We searched 11 crystals that contain magnesium for a crystal whose elastic constant C13 equals 16.3 GPa to within 2.0 GPa, calculating one candidate at a time with PBE in VASP. Previously calculated values of the formation energy for the candidates are summarised below.

| candidate | structure | formation energy (eV/atom) |
|---|---|---|
| Mg3Te2S | I-4m2 | -1.017 |
| MgZn2SeS2 | I-4m2 | -0.965 |
| MgZn6CdS8 | P-42m | -0.848 |
| Mg2In2O5 | P6_3/mmc | -1.994 |
| Mg2ZrHfO6 | P4/mmm | -2.576 |
| CaMg2Sb2 | P-3m1 | -0.717 |
| MgPb2Se2S | P-3m1 | -0.756 |
| MgBeSe2 | P6_3mc | -0.923 |
| Mg4Te3Se | P3m1 | -0.956 |
| MgSiO3 | R32 | -2.615 |
| MgSnTe2 | P4/mmm | -0.513 |

For crystals that contain magnesium, previous results indicated that a higher formation energy was mostly accompanied by a lower elastic constant C13. This trend was used to choose the next candidate.

For MgZn6CdS8, the first crystal calculated, the result was 54.1 GPa. The result was too high, so a crystal with a higher formation energy was chosen next: MgSnTe2, with a formation energy of -0.513 eV/atom. It gave 12.2 GPa. A straight line through the last two results placed the target at a formation energy of about -0.546 eV/atom. Of the remaining candidates, CaMg2Sb2 came closest (-0.717 eV/atom) and gave 20.9 GPa. No further candidate was calculated. Taken together, the results and the search rule indicated formation energy between -0.717 eV/atom and -0.513 eV/atom for the wanted crystal, yet no untried candidate had a value there. Of all the results, that of MgSnTe2 came closest, with 12.2 GPa.